This search goes through 12 crystals of four elements to find one with an effective hole mass of 0.792 mₑ, within 0.060 mₑ. The effective hole mass is calculated with PBE in the unnamed code, one candidate at a time.

Earlier calculations give the minimum direct gap of each candidate, listed in the table below.

| candidate | structure | minimum direct gap (eV) |
|---|---|---|
| LuAlGa2O6 | R3 | 3.37 |
| BaSrAg4O4 | C2 | 1.59 |
| Y2Sc3GaN6 | R3 | 2.09 |
| Zn4Cd4Te7S | Cm | 0.47 |
| ZnCd2Se2S | I-4m2 | 0.77 |
| Zn4Cd4SeS7 | P3m1 | 1.15 |
| TiSi2SnO8 | Cmmm | 1.83 |
| Zn4Be4SeS7 | P3m1 | 1.98 |
| Mg3ZnHg2S6 | P3m1 | 1.00 |
| Mg3HgSeS3 | P3m1 | 1.22 |
| YSc2GaN4 | R3m | 1.50 |
| Al6SbAs3P2 | Cm | 1.33 |

Here a trend helps: among crystals of four elements, a larger minimum direct gap mostly goes with a larger effective hole mass, according to earlier results. This guides which candidate to try next. Starting with ZnCd2Se2S, the calculation yields 0.206 mₑ. That falls short, so the next candidate is Al6SbAs3P2, with a larger minimum direct gap of 1.33 eV. Its result is 0.292 mₑ. This is too low, so a crystal with a larger minimum direct gap is taken next: TiSi2SnO8, with 1.83 eV. It gives 1.585 mₑ. Using a straight line through the two latest results, the estimate is a minimum direct gap of about 1.52 eV. Of the candidates left, YSc2GaN4 (1.50 eV) is closest, and its result is 0.659 mₑ. A straight line through the last two results puts the target at a minimum direct gap of about 1.55 eV. Among the crystals left, BaSrAg4O4 comes nearest (1.59 eV), and it gives 0.759 mₑ. Here we have found the crystal we wanted, after five runs.